Finding the strain along [100] under uniaxial stress at which Sc3InN4 (P2_1/m) has the wanted effective hole mass

At which strain along [100] under uniaxial stress does Sc3InN4 (P2_1/m) reach an effective hole mass of 0.561 mₑ, within 0.001 mₑ? We settle this with PBE calculations done in Quantum ESPRESSO 7.5. We can run the calculation at -1.5, -0.75, 0, +0.75 and +1.5 %, but not at settings between these values.

At 0 %, the starting point, the result is 0.570 mₑ. The value is above the target. With only one point we cannot yet see the direction, so the next run was at +1.5 %, giving 0.707 mₑ. That moved away from the target, so we turned around and ran -0.75 %, which gives 0.565 mₑ. The change went the right way but fell short. Moving on to -1.5 % gives 0.562 mₑ. That result falls inside the tolerance, and the search ends after four runs.